Which of these 12 crystals that contain cobalt has a degree of spin polarisation near the Fermi level of 69.0 %? We accept anything within 3.0 % and check candidates one by one with LAK calculations in VASP 6.6.1. The crystal structures were relaxed beforehand with r2SCAN, and these calculations start from those structures. Here is the mean atomic mass of each candidate, known before the search starts.

| candidate | structure | mean atomic mass (u) |
|---|---|---|
| Co2Sn | P6_3/mmc | 78.86 |
| Mg2Fe3Co3C2 | P-4m2 | 41.70 |
| Mg2Co3Pt3C2 | P-4m2 | 83.47 |
| Co7Ni | Pmm2 | 58.90 |
| AlCoAg | half-Heusler | 64.59 |
| Co5Pd | P-3m1 | 66.85 |
| SrCo2O3 | Cmmm | 42.25 |
| Co6NiPt | P-6m2 | 75.92 |
| CoRhAs | P-62m | 78.92 |
| AlCoNi | half-Heusler | 48.20 |
| CoRuMo2 | P3m1 | 87.98 |
| CoPtMo2 | P3m1 | 111.48 |

Earlier results for crystals that contain cobalt show that those with a higher mean atomic mass mostly have a lower degree of spin polarisation near the Fermi level, and we use this to guide the choice. Our first choice is AlCoAg, and we get 53.2 %. This is below the target. The next crystal is AlCoNi, whose mean atomic mass of 48.20 u is lower. It gives 69.2 %. That matches the target of 69.0 %, and we can stop after two runs.